The aim is the biaxial strain in the (0001) plane at which PdTe2 (CdI2 type) has a strain normal to the plane of 2.1 %, within 0.2 %. Runs with PBE in VASP are used to find it. Runs are available only at -2, -1, +1 and +2 %.

The search starts at +2 %, which gives -2.2 %. So far the value was too low. The next setting, +1 %, lies on the side indicated by the fact that a crystal that is stretched in a plane usually gets thinner across it. Its result was -1.1 %. By a straight line through the two latest values, the target lies at about -1.9 %. At -2 %, the nearest setting, the result is 2.2 %. The value is close enough to the target, so no further run is needed. The search took three runs.

The complete sequence of runs is given in the following table.

| strain (%) | normal strain (%) |
|---|---|
| 2 | -2.2 |
| 1 | -1.1 |
| -2 | 2.2 |